The task is to find the strain along [0001] under uniaxial stress that puts the density of MnGeO3 (R-3) at 5.662 g/cm³, with a tolerance of 0.006 g/cm³. We calculate with r2SCAN, using VASP 6.6.1. The available settings are -3.6, -2.4, -1.2 and 0 %. There are no runs at any other setting.

First run, at 0 %: 5.585 g/cm³. Current value: too low. The physics says that stretching a crystal usually lowers its density, so the next setting is -1.2 %, and it yields 5.621 g/cm³. A straight line through the last two runs reaches the target at about -2.6 %. The nearest available setting is -2.4 %, which gives 5.659 g/cm³. This lies within the tolerance of the target, and the search is done.